Among 9 crystals of space group P1, one with an effective hole mass of 1.2 mₑ, within 0.1 mₑ, was sought. Each candidate was calculated in turn with PBE in VASP 6.6.1. The candidates, with their band gap from earlier calculations, were as follows.

\begin{tabular}{lr}
\hline
candidate & band gap (eV) \\
\hline
Sc2TaNbO8 & 2.63 \\
Al3In3AsP5 & 1.41 \\
Li3NbTe4O12 & 3.01 \\
Zn4SiGe2SnN8 & 1.55 \\
Y2Al2GaInN6 & 2.29 \\
Li3TaTe4O12 & 3.05 \\
CsRbLu2Se4 & 1.96 \\
Li3VTe4O12 & 1.94 \\
Si2GePbN4O2 & 1.57 \\
\hline
\end{tabular}

Previous results for crystals of space group P1 indicated that the effective hole mass mostly rose with the band gap, those with a larger band gap having a larger effective hole mass. The search followed this.

First, Si2GePbN4O2 was calculated: 2.3 mₑ. This was too high, so a crystal with a smaller band gap came next: Al3In3AsP5, whose band gap was 1.41 eV. It gave 0.3 mₑ. A linear estimate from the last two results pointed to a band gap of about 1.48 eV. The nearest remaining candidate was Zn4SiGe2SnN8 (1.55 eV), which gave 0.5 mₑ. No untried candidate was found with a band gap between 1.55 eV and 1.57 eV, the range in which the results and the search rule placed the wanted crystal. The nearest value recorded was 0.5 mₑ, for Zn4SiGe2SnN8. The search was closed at that point.